Using VASP 6.6.1 with r2SCAN, we screen 11 vanadium vacancies one by one for a defect formation energy of 11.62 eV within 0.40 eV.

From earlier calculations, the candidates have the following maximum shifts of a host atom:

| candidate | crystal structure | defect | max. shift of a host atom (Å) |
|---|---|---|---|
| Ta2VC3 | I4/mmm | V vacancy, cell of 29 atoms | 0.19 |
| VCu3Se4 | P-43m | V vacancy, cell of 31 atoms | 0.10 |
| V | bcc | V vacancy, cell of 31 atoms | 0.17 |
| TaVN2 | P-6 | V vacancy (site 3 of 3), cell of 35 atoms | 0.11 |
| Ti3V2Si3 | P6_3/mcm | V vacancy, cell of 31 atoms | 0.04 |
| YVO4 | I4_1/amd | V vacancy, cell of 35 atoms | 1.74 |
| V3Ir | Pm-3n | V vacancy, cell of 31 atoms | 0.11 |
| YV2InO8 | I-4 | V vacancy (site 1 of 2), cell of 23 atoms | 0.29 |
| V2AlC | P6_3/mmc | V vacancy, cell of 31 atoms | 0.06 |
| V3Si | Pm-3n | V vacancy, cell of 31 atoms | 0.19 |
| TaNbV2O8 | Cmm2 | V vacancy (site 2 of 2), cell of 23 atoms | 0.26 |

For vanadium vacancies, earlier results link a larger maximum shift of a host atom mostly to a higher defect formation energy. This guides the selection.

1. For the V vacancy in TaVN2, the first candidate, the defect formation energy is 4.04 eV.
2. This is too low, so a crystal with a larger maximum shift of a host atom follows: the V vacancy in YV2InO8 (0.29 Å), giving 15.53 eV.
3. A straight line through the last two results puts the target at a maximum shift of a host atom of about 0.23 Å. Of the remaining candidates, the V vacancy in TaNbV2O8 (0.26 Å) comes nearest and gives 5.06 eV.

The search ends without a match. The results so far and the guiding rule place the wanted maximum shift of a host atom between 0.26 Å and 0.29 Å, but no untried candidate falls in this interval. The closest result is that of the V vacancy in YV2InO8, at 15.53 eV.